This search uses r2SCAN in VASP to calculate the Debye temperature of 12 crystals of two elements, one at a time, until one comes to 303.71 K within 8.00 K.

From previous calculations, the volume per atom of every candidate is known. The table lists them.

| candidate | structure | volume per atom (Å³) |
|---|---|---|
| BaSe | rock salt | 37.132 |
| V2Sn | I4/mmm | 15.706 |
| KF | rock salt | 18.782 |
| Pd3Ir | Cu3Au type | 14.710 |
| SrGa2 | P6/mmm | 25.643 |
| AlAs | Pa-3 | 21.143 |
| TaTe4 | P4/mcc | 30.299 |
| ThAl | Cmcm | 26.858 |
| WSe3 | P6/mmm | 32.166 |
| ScAs | rock salt | 20.583 |
| NdS | rock salt | 24.061 |
| NbMo | CsCl type | 16.852 |

Previous results for crystals of two elements point to a simple pattern. Where the volume per atom is larger, the Debye temperature is mostly lower, and the search follows that.

We start with AlAs. Its Debye temperature comes out at 420.87 K. Too high, so the next pick has a larger volume per atom. That is TaTe4, at 30.299 Å³, and it comes out at 186.46 K. A straight line through the last two results puts the target at a volume per atom of about 25.719 Å³. Of the crystals left, SrGa2 comes nearest, at 25.643 Å³, and gives 304.31 K. This is the crystal we were looking for, found after three runs.